Target mean nearest-neighbour distance of Al2Cu (I4/mcm) and the corresponding biaxial strain in the (110) plane

Calculations with r2SCAN in the unnamed code were used to find the biaxial strain in the (110) plane at which Al2Cu (I4/mcm) attains a mean nearest-neighbour distance of 2.5268 Å, within 0.0020 Å. Calculations can be performed only at the following settings: 0, +1, +2 and +3 %.

At +3 %, the first calculation yielded 2.5361 Å. Because stretching a crystal usually moves its atoms apart, a value that is too high indicates on which side the next setting should lie. Accordingly, +1 % was tried, with a result of 2.5151 Å. According to a straight line through the two latest results, the target lies at about +2.1 %. At +2 %, the nearest possible setting, 2.5261 Å was obtained. With this, the target was reached to within the tolerance after three runs in total.